**Picking out one of the crystals that contain yttrium by its band gap**

Our goal is a band gap of 3.4 eV, within 0.1 eV, among 12 crystals that contain yttrium. We compute the band gap of one candidate after another with PBEsol in SIESTA.

The next table collects the formation energy for each candidate, as found in earlier calculations.

| candidate | formation energy (eV/atom) |
|---|---|
| YCuSO (P-6m2) | −1.64 |
| Y2In3Cd3 (P-6m2) | −0.09 |
| YGaN2 (R-3m) | −1.15 |
| YNiSi3 (Cmmm) | −0.79 |
| Lu3YZr4Hf8 (P-6m2) | 0.05 |
| Y2Sc2In3N7 (Imm2) | −1.23 |
| YAlN2 (P3m1) | −1.50 |
| YSc5GaN7 (Cm) | −2.00 |
| YTaO4 (P2_1) | −3.37 |
| YInPt2Bi (P4/nmm) | −0.46 |
| Y2Cr2S3O3 (P-4m2) | −1.97 |
| YScO3 (R-3c) | −3.55 |

For crystals that contain yttrium, earlier results link a higher formation energy to a smaller band gap in most cases. We let this steer the search. For YGaN2, our first candidate, the band gap is 1.5 eV. The result falls short, so we pick YScO3, whose formation energy is lower at −3.55 eV/atom. We obtain 3.4 eV. So this is the crystal we want. The search takes two runs in total.